The aim is the pressure at which AlB3N4 (Amm2) has an effective electron mass of 0.82 mₑ, to within 0.01 mₑ. Calculations use rVV10 in VASP 6.6.1. The choice is limited to 0, 0.5, 1, 1.5 and 2 GPa, since calculations are possible at these settings and at no others.

The search begins at 1 GPa, with a result of 0.84 mₑ. Since the result is too high and a single run says nothing about direction, 2 GPa is tried next. The result is 0.79 mₑ. Drawing a straight line through the last two results puts the target near 1.40 GPa. The run at 1.5 GPa, the nearest setting, gives 0.81 mₑ. That result is within the tolerance, and the search stops after three runs.

Each run mentioned above appears in the table below, listed in the order it was made.

| pressure (GPa) | electron mass (mₑ) |
|---|---|
| 1 | 0.84 |
| 2 | 0.79 |
| 1.5 | 0.81 |